Calculations with PBE+D3(BJ) in VASP are used to find the biaxial strain in the (001) plane that gives W4Se7S (Cm) a density of 9.829 g/cm³, with a tolerance of 0.020 g/cm³. Runs are available at -3, -2, -1 and 0 % and at no intermediate or further settings.

A first run at 0 % results in 9.336 g/cm³. It is known that stretching a crystal usually lowers its density. With the current value too low, this points to -2 % as the next setting. The run gave 9.661 g/cm³. A straight line through the last two runs reaches the target at about -3.0 %. The nearest available setting is -3 %, which gives 9.831 g/cm³. This is sufficiently close to the target of 9.829 g/cm³, so the search ends after three runs.